# Finding the strain along [11-20] under uniaxial stress that gives WMoTeSe3 (P3m1) a desired mean nearest-neighbour distance

We want to find the strain along [11-20] under uniaxial stress at which WMoTeSe3 (P3m1) has a mean nearest-neighbour distance of 2.568 Å, to within 0.001 Å, using rev-vdW-DF2 calculations in VASP 6.6.1. Calculations are available only at the following settings: -2.25, -1.5, -0.75 and 0 %.

Starting at 0 %, the result is 2.579 Å. The value so far is too high. Since stretching a crystal usually moves its atoms apart, the next setting to try is -0.75 %, which gives 2.575 Å. From a linear estimate based on the last two runs, the target should be reached near -2.06 %. The closest setting we can use is -2.25 %, and it yields 2.568 Å. With 2.568 Å at -2.25 %, the target of 2.568 Å is met, and the search ends after three runs.

The table below lists every run described above, in the order in which it was carried out.

```json
[
  {"strain (%)": 0, "mean nearest-neighbour distance (Å)": 2.579},
  {"strain (%)": -0.75, "mean nearest-neighbour distance (Å)": 2.575},
  {"strain (%)": -2.25, "mean nearest-neighbour distance (Å)": 2.568}
]
```